### Finding the wanted change in volume per atom among point defects in crystals that contain sodium

The question is which of 9 point defects in crystals that contain sodium has a change in volume per atom of -3.188 %, within 0.200 %. I calculate the change in volume per atom with LDA in CP2K, one candidate at a time.

From earlier calculations, the candidates have the following values of distance to the site's neighbours.

```
candidate,crystal structure,defect,mean distance to neighbours (Å)
NaNO3,R-3c,16.7% F,1.98
NaAlSi,P4/nmm,25% Mg,3.22
Na4HgP2,R-3m,"Sn-doped, cell of 28 atoms",2.60
NaSn5,P-42_1m,5% Cd,2.78
Cs2NaScCl6,Fm-3m,"La-doped, cell of 40 atoms",2.68
NaYS2,R-3m,25% Cd,2.82
NaBi2,cubic Laves,"Ge-doped, cell of 24 atoms",3.08
NaPb3,Cu3Au type,4.17% In,3.32
NaBiTe2,R3m,12.5% Mg,2.81
```

For point defects in crystals that contain sodium, earlier results show the change in volume per atom mostly falling as the distance to the site's neighbours rises. I use this to pick the next candidate.

NaBiTe2 with 12.5% Mg goes first, at -1.623 %. Since the result lies above the target, I pick Ge-doped NaBi2, whose distance to the site's neighbours is larger at 3.08 Å. It gives -2.004 %. That is too high, so I take a crystal with a larger distance to the site's neighbours next: NaAlSi with 25% Mg, whose distance to the site's neighbours is 3.22 Å. It gives -3.317 %. It falls within the tolerance, so this crystal is the one, found after three runs.